Here, 12 crystals of space group R3m that contain phosphorus are candidates. One of them should have a minimum direct gap of 1.125 eV, within 0.060 eV. The candidates are calculated one by one with r2SCAN, using GPAW 26.7.0. A separate method, PBE, was used earlier to relax the structures. The mean atomic mass is already known for each candidate. It is listed below.

\begin{tabular}{lr}
\hline
candidate & mean atomic mass (u) \\
\hline
InBP2 & 46.89 \\
GaCuPCl & 49.92 \\
AlBP2 & 24.93 \\
Ga2AsP & 61.34 \\
AlGaSbP & 62.36 \\
AlInP2 & 50.94 \\
AlInAsP & 61.92 \\
Li2ZnCdP2 & 42.27 \\
GaBP2 & 35.62 \\
GaInAsP & 72.61 \\
GaAlP2 & 39.66 \\
In2AsP & 83.88 \\
\hline
\end{tabular}

Earlier results are available for crystals of space group R3m that contain phosphorus. They show that those with a higher mean atomic mass mostly have a smaller minimum direct gap, and the candidates are chosen accordingly. The search begins with GaInAsP. It gives 0.565 eV. This is too low. So a crystal with a lower mean atomic mass is taken next: Ga2AsP, with 61.34 u. It gives 1.227 eV. A linear estimate points to a mean atomic mass of about 63.08 u. Among the remaining crystals, AlGaSbP is closest (62.36 u). For it, 0.735 eV is found. The result is too low. A lower mean atomic mass is therefore sought. AlInAsP is chosen (61.92 u), and it gives 1.125 eV. With this crystal, the search is complete after four runs.